# Searching crystals of space group F-43m for a target formation energy

Among 9 crystals of space group F-43m, the question is which has a formation energy of −2.0895 eV/atom, within 0.0070 eV/atom. To answer it, candidates are calculated in turn with revPBE in GPAW 26.7.0. The table below lists the mean nearest-neighbour distance of each candidate, taken from earlier calculations.

```
candidate  mean nearest-neighbour distance (Å)
CoNi2Sn                                  2.589
AlCu2Ag                                  2.662
Ni2AuSn                                  2.725
TiCu2Ag                                  2.690
Ni2AgSn                                  2.714
Cu2AgSn                                  2.801
BaLaPbPO6                                2.065
NiCu2Ag                                  2.601
Ni2CuSn                                  2.615
```

To choose among the candidates, we use what earlier results for crystals of space group F-43m show: a larger mean nearest-neighbour distance mostly comes with a higher formation energy.

We begin with TiCu2Ag. Its formation energy comes out as 0.0681 eV/atom.

Since the result lies above the target, we turn to a crystal with a smaller mean nearest-neighbour distance. This is CoNi2Sn, at 2.589 Å, and it gives 0.0072 eV/atom.

That is too high, so the next candidate has a smaller mean nearest-neighbour distance: BaLaPbPO6, with 2.065 Å. It gives −2.0885 eV/atom.

That is within the tolerance of the target, and this crystal is the one we wanted.